Calculations with PBEsol in VASP 6.6.1 are used to find the strain along [001] under uniaxial stress that gives SiGeSn2O8 (Cmmm) a volume per atom of 10.318 Å³, with a tolerance of 0.008 Å³. Runs are available at -2.4, -1.2, 0, +1.2 and +2.4 % and at no intermediate or further settings.

The run at 0 % is the first and gives 10.361 Å³. So far the result is too high. From physics, stretching a crystal usually gives it more volume. Accordingly, −1.2 % was run next, and it gave 10.321 Å³. Since this is close enough to 10.318 Å³, the search is complete.